Among 11 crystals that contain hafnium, one with a formation energy of -0.6658 eV/atom within 0.1000 eV/atom is sought. Candidates are calculated one after another using PBEsol in VASP. The table below lists the mean nearest-neighbour distance of each candidate, taken from earlier calculations.

| candidate | structure | mean nearest-neighbour distance (Å) |
|---|---|---|
| HfTaW2Mo2 | Imm2 | 2.78 |
| Ba3ZrHf2O9 | P4/mmm | 2.25 |
| HfGaPd2 | Heusler | 2.74 |
| SrHfO3 | I4/mcm | 2.17 |
| MgHfO3 | Cmce | 2.05 |
| Ba2HfSe2S2 | I4/mmm | 2.72 |
| HfVSe4 | Cmmm | 2.50 |
| HfO2 | P3_221 | 1.94 |
| Zr2HfAl3Ni3 | Amm2 | 2.55 |
| Zr4HfC2N3 | I4/mmm | 2.29 |
| HfTi2NbO8 | P2 | 1.96 |

Earlier results for crystals that contain hafnium show that those with a larger mean nearest-neighbour distance mostly have a higher formation energy. This trend guides the choice of candidates. The initial calculation, for HfTi2NbO8, yields -3.1412 eV/atom. The value lies below the target. The search therefore moves to Zr2HfAl3Ni3, with a larger mean nearest-neighbour distance of 2.55 Å, and obtains -0.6636 eV/atom. This meets the target: Zr2HfAl3Ni3 gives -0.6636 eV/atom. The search took two runs.